For 12 crystals of space group P-6m2, the aim was to find one with a maximum zone-centre phonon frequency without LO shift of 480.1 cm⁻¹, within 20.0 cm⁻¹. The maximum zone-centre phonon frequency without LO shift was obtained one candidate at a time, with PBE+D3(BJ) in the unnamed code. For each candidate the bulk modulus was known beforehand from earlier calculations, as shown in the following table.

```json
[
  {"candidate": "MoSnTe2Se2", "bulk modulus (GPa)": 45.3},
  {"candidate": "WMoSe4", "bulk modulus (GPa)": 56.5},
  {"candidate": "WMoTe4", "bulk modulus (GPa)": 48.4},
  {"candidate": "WMoS4", "bulk modulus (GPa)": 63.2},
  {"candidate": "WMoTe2S2", "bulk modulus (GPa)": 56.9},
  {"candidate": "WMoO4", "bulk modulus (GPa)": 105.8},
  {"candidate": "MoTeSe", "bulk modulus (GPa)": 52.2},
  {"candidate": "AlBAsN", "bulk modulus (GPa)": 79.0},
  {"candidate": "NbTeSe", "bulk modulus (GPa)": 46.8},
  {"candidate": "TaNbW2Se4S4", "bulk modulus (GPa)": 58.1},
  {"candidate": "CrMoS4", "bulk modulus (GPa)": 59.1},
  {"candidate": "AlB5As6", "bulk modulus (GPa)": 57.4}
]
```

In the search, use was made of earlier results for crystals of space group P-6m2, which show that a higher maximum zone-centre phonon frequency without LO shift is mostly found together with a higher bulk modulus.

The search was started with NbTeSe, which gave 289.3 cm⁻¹. To bring the result up, WMoS4 was taken next, as its bulk modulus of 63.2 GPa is higher. It gave 466.7 cm⁻¹. With this value the target of 480.1 cm⁻¹ is reached within the tolerance, and this crystal was taken as the answer after two runs.